Finding the pressure at which Ta (bcc) reaches the wanted density

The task is to find the pressure giving Ta (bcc) a density of 17.96 g/cm³, to within 0.07 g/cm³. Runs are done with PBE in VASP. At present, runs can be done only at 0, 5, 10 and 20 GPa.

Starting at 0 GPa gives 16.44 g/cm³. The value so far is too low. Since pressure raises the density, the next run used 5 GPa, which gave 16.85 g/cm³.

By a straight line through the last two points, the target lies near 18.5 GPa. At 20 GPa, the closest available, the result is 17.93 g/cm³. The result meets the target of 17.96 g/cm³ within tolerance, and the search is complete.

Each run from this report appears below in the sequence in which it was made.

```
pressure (GPa)	density (g/cm³)
0	16.44
5	16.85
20	17.93
```